# Searching crystals that contain magnesium for one with the wanted maximum zone-centre phonon frequency without LO shift

My goal was to find, among 10 crystals that contain magnesium, one whose maximum zone-centre phonon frequency without LO shift comes to 529.59 cm⁻¹ within 20.00 cm⁻¹. I ran PBEsol calculations in VASP 6.6.1 for one candidate at a time. Here is the bulk modulus for each candidate, taken from earlier calculations:

<table>
<tr><th>candidate</th><th>bulk modulus (GPa)</th></tr>
<tr><td>MgCd2SeS2 (P3m1)</td><td>56.4</td></tr>
<tr><td>Mg2ZnCdSe4 (R-3m)</td><td>70.2</td></tr>
<tr><td>MgSiN2 (P3m1)</td><td>158.6</td></tr>
<tr><td>MgZn5O6 (P31m)</td><td>143.5</td></tr>
<tr><td>MgB2 (P6/mmm)</td><td>152.8</td></tr>
<tr><td>MgSnPbS3 (P3m1)</td><td>65.5</td></tr>
<tr><td>SrMg2Sb2 (P-3m1)</td><td>40.8</td></tr>
<tr><td>MgZnCdS3 (P3m1)</td><td>64.3</td></tr>
<tr><td>MgHg4Se5 (I-4m2)</td><td>50.4</td></tr>
<tr><td>Mg2Cd2TeS3 (R3m)</td><td>52.3</td></tr>
</table>

Earlier results for crystals that contain magnesium show that those with a higher bulk modulus mostly have a higher maximum zone-centre phonon frequency without LO shift, so I used that to guide my choice.

The first crystal I calculated was MgZnCdS3, which gave 365.98 cm⁻¹.

Too low. Next I took Mg2ZnCdSe4, whose bulk modulus is higher (70.2 GPa), and got 304.52 cm⁻¹.

Mg2ZnCdSe4 went the wrong way, contrary to what I expected from its bulk modulus. So bulk modulus is only part of the picture, and I continued. As the last result was too low, the search moved to a higher bulk modulus and took MgB2 (152.8 GPa), giving 691.70 cm⁻¹.

Too high. Next I took MgZn5O6, whose bulk modulus is lower (143.5 GPa), and got 540.55 cm⁻¹.

That makes this the crystal I was after, matching 529.59 cm⁻¹ closely enough.